Candidates are calculated one after another until one has a minimum direct gap of 5.7 eV, within 0.2 eV. The pool holds 12 crystals of two elements. The method is B3LYP in Quantum ESPRESSO 7.5. The structures used here come from an earlier relaxation with PBEsol. The following table lists each candidate with its mean atomic mass.

| candidate | structure | mean atomic mass (u) |
|---|---|---|
| ZrO2 | P4_2/nmc | 41.1 |
| Na2S | antifluorite | 26.0 |
| MgS | rock salt | 28.2 |
| BeF2 | P3_121 | 15.7 |
| CuI | zinc blende | 95.2 |
| SiC | wurtzite | 20.0 |
| MgO | zinc blende | 20.2 |
| SiC | zinc blende | 20.0 |
| CdO | zinc blende | 64.2 |
| BaO | rock salt | 76.7 |
| SiO2 | P3_121 | 20.0 |
| SrO | rock salt | 51.8 |

Earlier results for crystals of two elements show a trend. Those with a higher mean atomic mass mostly have a smaller minimum direct gap. This guides the choice of candidate.

For CuI, the first candidate, the minimum direct gap is 3.3 eV.

The result falls short. Next comes CdO, with a lower mean atomic mass of 64.2 u. The calculation gives 1.2 eV.

The step to CdO went the wrong way. The rule of thumb does not always hold. The mean atomic mass is one factor among others. A result that is too low calls for a lower mean atomic mass. The candidate SiC (wurtzite) has 20.0 u. It yields 5.7 eV.

This is the crystal sought. The search stops after three runs.